# Search for the pressure at which Mg2Sn (antifluorite) reaches a set lattice parameter a

Using VASP with PBE, I determine at which pressure the lattice parameter a of Mg2Sn (antifluorite) is 6.7872 Å, to within 0.0100 Å. The protocol allows runs at 0, 1, 2 and 3 GPa and at no other settings.

I start at 0 GPa. The result is 6.8102 Å.

The result so far is too high. Since pressure usually shortens the lattice parameters, I move to 1 GPa, which gives 6.7576 Å. The search ends without a match. Neighbouring settings 0 GPa and 1 GPa bracket the target of 6.7872 Å, yet both results stay outside the tolerance. I record 0 GPa as the closest, with 6.8102 Å, and note that linear interpolation puts the target at about 0.4 GPa.